Here we search for a minimum direct gap of 2.245 eV, within 0.200 eV, among 10 crystals that contain gallium. Candidates are calculated one at a time with HSE06 in the unnamed code. The structures used here come from an earlier relaxation with PBE.

Before starting, here is the mean atomic mass of every candidate:

| candidate | mean atomic mass (u) |
|---|---|
| ZrGa2WO8 (Amm2) | 45.21 |
| AlGaIn2P4 (P3m1) | 56.28 |
| GaInAsP (R3m) | 72.61 |
| Sc2GaInN4 (P3m1) | 41.31 |
| Ba2GaPO6 (Pmm2) | 47.14 |
| AlGaIn2As4 (P3m1) | 78.25 |
| GaAgAsCl (I2_12_12_1) | 71.99 |
| ScGaSi2O7 (C2) | 25.71 |
| GaIn4P5 (R3m) | 68.39 |
| AlGaIn2N4 (P3m1) | 47.80 |

Earlier results tell us something useful here: among crystals that contain gallium, the minimum direct gap is mostly smaller when the mean atomic mass is higher. The choice of candidates follows this trend.

1. We start with ScGaSi2O7. Its minimum direct gap is 5.853 eV.
2. The value is too high, so we choose AlGaIn2P4, which has a higher mean atomic mass of 56.28 u. The calculation gives 1.474 eV.
3. A straight line through the last two results puts the target at a mean atomic mass of about 50.90 u. Of the remaining candidates, AlGaIn2N4 (47.80 u) comes nearest, and it gives 1.445 eV.
4. AlGaIn2N4 does not follow the rule of thumb and moves us away from the target. The mean atomic mass is only a rough guide, so we carry on. We need a higher result, which points to a lower mean atomic mass. Sc2GaInN4, with 41.31 u, gives 2.326 eV.

That meets the target of 2.245 eV within the tolerance, so this is the crystal we wanted.